Screening crystals of four elements for a chosen minimum direct gap

In this example we search 12 crystals of four elements for a minimum direct gap of 3.253 eV, allowing 0.080 eV, and we calculate the minimum direct gap of one candidate at a time with rev-vdW-DF2 in VASP. The starting point for these calculations was a set of structures already relaxed with PBEsol. The mean atomic mass of each candidate is known beforehand and is listed below.

```json
[
  {"candidate": "Cs2Pb2Br5Cl", "structure": "Fmm2", "mean atomic mass (u)": 111.52},
  {"candidate": "Zn4SiGeO8", "structure": "I-4", "mean atomic mass (u)": 35.02},
  {"candidate": "ZrTiPb2O6", "structure": "Pmm2", "mean atomic mass (u)": 64.95},
  {"candidate": "SiGeSnN4", "structure": "Cm", "mean atomic mass (u)": 39.35},
  {"candidate": "K2Hg3Pb2S8", "structure": "C2", "mean atomic mass (u)": 90.06},
  {"candidate": "Sr2TiSnO6", "structure": "Pmm2", "mean atomic mass (u)": 43.78},
  {"candidate": "HfTiPb2O6", "structure": "Pmm2", "mean atomic mass (u)": 73.68},
  {"candidate": "LiSiNO", "structure": "Pca2_1", "mean atomic mass (u)": 16.26},
  {"candidate": "TiSiN2O", "structure": "Cc", "mean atomic mass (u)": 23.99},
  {"candidate": "SiSnN2O", "structure": "Cc", "mean atomic mass (u)": 38.16},
  {"candidate": "Ca2VBO6", "structure": "R3", "mean atomic mass (u)": 23.79},
  {"candidate": "Ge2Bi2Te4Se", "structure": "Cm", "mean atomic mass (u)": 128.07}
]
```

Among crystals of four elements, a higher mean atomic mass has mostly gone together with a smaller minimum direct gap in earlier results. We use this trend to decide which candidate to try next.

The first candidate is Zn4SiGeO8, and the calculation gives a minimum direct gap of 2.487 eV. As the last result is too low, we pick LiSiNO, whose mean atomic mass of 16.26 u is lower, and find 5.627 eV. By a linear estimate from the last two results, the target should lie at a mean atomic mass of about 30.44 u. The candidate left that comes nearest is TiSiN2O, with 23.99 u, and its result is 2.494 eV. The straight line through the two most recent results reaches the target at a mean atomic mass of about 22.12 u. Choosing the nearest remaining crystal, Ca2VBO6 with 23.79 u, we find 2.861 eV. At this point the search can go no further. The rule we have followed, together with what the calculations have shown, puts the mean atomic mass of the wanted crystal somewhere between 16.26 u and 23.79 u, yet none of the remaining candidates lies there. Of everything computed in the four runs, the value for Ca2VBO6 came closest, at 2.861 eV.